### Tuning the density of Si3Ge4Sn (P3m1) by biaxial strain in the (0001) plane

To determine the biaxial strain in the (0001) plane that gives Si3Ge4Sn (P3m1) a density of 4.08 g/cm³ (within 0.01 g/cm³), I performed calculations with GFN1-xTB in tblite 0.8.0. Calculations are available only at the following settings: 0, +1.2, +2.4 and +3.6 %.

The run at 0 %, with which I began, gives 4.22 g/cm³.

The value so far is too high. Since stretching a crystal usually lowers its density, I move to +1.2 %, which gives 4.15 g/cm³.

A straight line through the last two runs reaches the target at about +2.4 %. The nearest available setting is +2.4 %, and there I obtain 4.08 g/cm³.

With this result inside the tolerance, no further runs are needed. The search took three runs.